This part looks for the pressure that gives MgZn2CdO4 (P3m1) a volume per atom of 12.7 Å³, within 0.1 Å³. All runs use MACE-MPA-0+D3(BJ) in MACE 0.3.16. The workflow supports runs at 0, 4, 8 and 16 GPa and at no other settings.

To begin with, we calculate at 0 GPa and get 13.1 Å³. The value so far is too high. Since pressure lowers the volume per atom, the next setting to try is 8 GPa, which gave 12.4 Å³. The linear estimate from the last two runs is about 4.6 GPa. The nearest setting we can use is 4 GPa, and it gives 12.7 Å³. That falls within the tolerance, which finishes the search after three runs.